Task: find which of 11 films with (001) faces has an ionisation energy of 5.571 eV, within 0.100 eV. Ionisation energy calculated one candidate at a time with PBEsol in Quantum ESPRESSO.

Candidates with their mean nearest-neighbour distance, as calculated before:

```
candidate      crystal structure                    film  mean nearest-neighbour distance (Å)
PbSe(001)              rock salt                   6.1 Å                                2.794
HfO2(001)                 rutile                   6.4 Å                                1.947
Ta2ZnO6(001)            P4_2/mnm                   4.6 Å                                1.846
ZrGeO4(001)               I4_1/a                  10.5 Å                                1.833
RbK2Br3(001)                   –  10 Å, K at the surface                                3.314
Cu2S(001)               P4_32_12                   7.8 Å                                2.201
CsBaI3(001)                 Pnma                  10.1 Å                                3.469
MgS(001)               rock salt                  15.5 Å                                2.560
AlGaInN3(001)               P2_1                   9.8 Å                                1.902
NiWO4(001)                  P2/c                   4.9 Å                                1.808
CdSb(001)                   Pbca                   8.5 Å                                2.787
```

Among films with (001) faces, those with a larger mean nearest-neighbour distance have mostly had a lower ionisation energy in earlier results, so the search uses mean nearest-neighbour distance as a guide.

Began with Ta2ZnO6(001), which gives 8.146 eV. Above target. The next candidate, RbK2Br3(001), has a larger mean nearest-neighbour distance of 3.314 Å and returns 6.029 eV. Above target, so larger mean nearest-neighbour distance next: CsBaI3(001), mean nearest-neighbour distance 3.469 Å, gives 5.578 eV. This crystal fits. No further candidates checked.